## A target minimum direct gap among crystals that contain gallium

For 11 crystals that contain gallium, PBEsol+D3(BJ) calculations in SIESTA determine the minimum direct gap one crystal at a time until one matches 0.849 eV within 0.070 eV. The calculations start from structures already relaxed with PBEsol.

Each candidate comes with a known mean atomic mass, listed below.

| candidate | structure | mean atomic mass (u) |
|---|---|---|
| GaCuTe2 | I-42d | 97.12 |
| AlGa7P8 | P-4m2 | 47.68 |
| GaBSbP | P3m1 | 58.32 |
| Al2GaN3 | Cmc2_1 | 27.62 |
| Ga3As2P | Pmm2 | 65.00 |
| GaInP2 | Pmn2_1 | 61.62 |
| Al2GaSbP2 | I-4m2 | 51.23 |
| Ga3InO6 | R3 | 42.00 |
| AlGa5N6 | P3m1 | 38.30 |
| Ga3As2P | Pmn2_1 | 65.00 |
| Al2GaIn2As5 | R3m | 72.79 |

Among crystals that contain gallium, a higher mean atomic mass mostly goes with a smaller minimum direct gap, according to earlier results. The search uses this to pick candidates. First, we calculate Al2GaSbP2 and obtain 0.997 eV. Since the value is too high, we move to a higher mean atomic mass and calculate GaBSbP (58.32 u), which yields 0.974 eV. A straight line through the last two results puts the target at a mean atomic mass of about 96.85 u. Among the remaining candidates, GaCuTe2 comes nearest (97.12 u), and it gives 0.473 eV. The result falls short of the target. We pick Al2GaIn2As5, with a lower mean atomic mass of 72.79 u, and obtain 0.326 eV. Contrary to the rule of thumb, Al2GaIn2As5 moves the result away from the target, so the mean atomic mass does not tell the whole story. Since the value is too low, we move to a lower mean atomic mass and calculate Ga3As2P (Pmm2) (65.00 u), which yields 0.885 eV. This crystal reaches the target of 0.849 eV within the tolerance, and the search stops.